# Crystals of space group P3m1 and the search for a wanted mean nearest-neighbour distance

Among 11 crystals of space group P3m1, we seek a mean nearest-neighbour distance of 2.0268 Å, allowing a deviation of 0.0300 Å. Calculations with WC in SIESTA proceed one candidate at a time.

Before any calculation, we have the mean atomic mass of every candidate, as follows.

| candidate | mean atomic mass (u) |
|---|---|
| Al2GaSb3 | 81 |
| MgZn2CdTe4 | 97 |
| AlBN2 | 16 |
| TiSiC2 | 25 |
| BeCdNCl | 43 |
| AlAgTe2 | 98 |
| ZrSiC2 | 36 |
| LuYBi2O6 | 78 |
| Zn3CdSeS3 | 60 |
| SiGeC | 38 |
| HfSiC2 | 58 |

Within crystals of space group P3m1, a crystal with a higher mean atomic mass mostly also has a larger mean nearest-neighbour distance, according to earlier results. The choice of the next candidate rests on this.

The search starts with AlAgTe2. Its mean nearest-neighbour distance is 2.7580 Å.

This result is too high, so we turn to a crystal with a lower mean atomic mass: SiGeC, whose mean atomic mass is 38 u. It gives 2.0138 Å.

The crystal therefore satisfies the condition, and the search stops here.